Among 9 crystals of space group P4mm, we want one whose density of states near the Fermi level is 0.167 states/eV per atom, within 0.020 states/eV per atom. The density of states near the Fermi level comes from LAK calculations in VASP, one crystal at a time. The crystal structures were relaxed beforehand with another method, PBE+D3(BJ). The mean atomic mass of each candidate is already known. It is listed below.

```
candidate	mean atomic mass (u)
CuSbCl2F2	49.0
Cu4Te3Se	89.5
Mn4Te3Se	85.2
In2BiSb	140.1
KYTiTaO6	45.3
Fe4Te3Se	85.6
MgCuO2	30.0
CuSbBr2F2	63.9
Cr4Te3Se	83.7
```

We use a trend from earlier results. In crystals of space group P4mm, a higher mean atomic mass usually comes with a higher density of states near the Fermi level. The search begins with KYTiTaO6, which gives 0.285 states/eV per atom. The value is above the target. So the next crystal should have a lower mean atomic mass. MgCuO2 has 30.0 u, and it gives 0.174 states/eV per atom. This matches the target of 0.167 states/eV per atom. The search ends here.